Suppose we need a crystal with a minimum direct gap of 2.88 eV, within 0.20 eV, from a set of 12 crystals of three elements. Calculations with vdW-DF2 in VASP are done for one candidate after another. For each candidate the formation energy is already known from earlier calculations. These values are collected below.

```
candidate  structure  formation energy (eV/atom)
LiBS2          I-42d                      -0.959
BaGeF6          R-3m                      -3.261
Si7SnC8        F-43m                      -0.051
LiAlO2           R3m                      -2.909
TiSiC2         P-4m2                      -0.186
TiVO3            R3c                      -2.984
CSO              R3m                      -0.796
BaSiF6          R-3m                      -3.715
SeCO             R3m                      -0.531
BaSnF6          R-3m                      -3.288
Si7PbC8        F-43m                       0.075
Si7GeC8        F-43m                      -0.169
```

The choice is guided by a trend seen in earlier results for crystals of three elements: a higher formation energy mostly comes with a smaller minimum direct gap.

The search opens with BaGeF6, whose minimum direct gap is 4.99 eV. Being above the target, this points to a higher formation energy, so we try LiBS2 at -0.959 eV/atom. It yields 2.86 eV. This is the crystal we wanted, and the search ended after two runs.